This search looks for the pressure that brings the density of LiNbO3 (R-3) to 4.96 g/cm³ within 0.03 g/cm³. All runs use PBEsol in VASP. Runs are possible only at the following settings: 0, 4, 8 and 12 GPa.

At 0 GPa, the first result is 4.46 g/cm³. The value so far is too low. Because pressure raises the density, the next run uses 4 GPa, which gives 4.66 g/cm³.

Going further in the same direction, the run at 8 GPa gives 4.82 g/cm³. A straight line through the last two runs reaches the target at about 11.5 GPa. The nearest available setting is 12 GPa, which gives 4.97 g/cm³. This lies within the tolerance, so the search ends here.

All of the runs mentioned above appear in the following table, in the order they were carried out.

| pressure (GPa) | density (g/cm³) |
|---|---|
| 0 | 4.46 |
| 4 | 4.66 |
| 8 | 4.82 |
| 12 | 4.97 |